## Finding the pressure that gives Cs2AgBiBr6 (Fm-3m) a target mean nearest-neighbour distance

This section searches for the pressure at which Cs2AgBiBr6 (Fm-3m) has a mean nearest-neighbour distance of 2.900 Å, within 0.008 Å. The runs use PET-MAD-S 1.6 in UPET 0.3.1. At present, the runs are limited to 0, 1.5, 3 and 4.5 GPa.

A first calculation at 0 GPa yields 3.055 Å. The value so far is too high. Since pressure usually brings the atoms closer together, the next run uses 1.5 GPa, which gives 2.988 Å.

Drawing a straight line through the last two results puts the target near 3.5 GPa. The closest setting on offer, 3 GPa, gives 2.940 Å. A straight line through the last two runs reaches the target at about 4.2 GPa. The nearest available setting is 4.5 GPa, which gives 2.902 Å. With the target of 2.900 Å met within the tolerance, the search ends.